Here we have 14 crystals that contain silver, and we want the one whose formation energy is -1.1277 eV/atom, give or take 0.0800 eV/atom. The formation energy of each candidate gets calculated with PBE in Quantum ESPRESSO, one after the other. For every candidate, we already know the mean atomic mass, listed here:

<table>
<tr><th>candidate</th><th>mean atomic mass (u)</th></tr>
<tr><td>AgPd3 (Cu3Au type)</td><td>107</td></tr>
<tr><td>AlAg (P4/mmm)</td><td>67</td></tr>
<tr><td>AgAu (Fd-3m)</td><td>152</td></tr>
<tr><td>InAgPCl (P-6m2)</td><td>72</td></tr>
<tr><td>Cu5AgSn6 (R-3)</td><td>95</td></tr>
<tr><td>Li4AgI5 (R-3m)</td><td>77</td></tr>
<tr><td>CaAg2O2 (C2/c)</td><td>58</td></tr>
<tr><td>LiAgF2 (P3m1)</td><td>38</td></tr>
<tr><td>In3Cd2Ag3 (P-6m2)</td><td>112</td></tr>
<tr><td>InAgAuPd (P3m1)</td><td>132</td></tr>
<tr><td>RbAgF3 (I4/mcm)</td><td>50</td></tr>
<tr><td>Ag5Bi (R32)</td><td>125</td></tr>
<tr><td>FeAgAs (P4/nmm)</td><td>80</td></tr>
<tr><td>Cs2AgSbCl6 (Fm-3m)</td><td>71</td></tr>
</table>

Earlier results for crystals that contain silver show that those with a higher mean atomic mass mostly have a higher formation energy, so we use that to choose.

1. Starting with AgPd3, we get a formation energy of -0.0234 eV/atom.
2. That is too high, so a crystal with a lower mean atomic mass comes next: CaAg2O2, with a mean atomic mass of 58 u. It gives -1.1837 eV/atom.

That matches -1.1277 eV/atom, so the search ends here after two runs.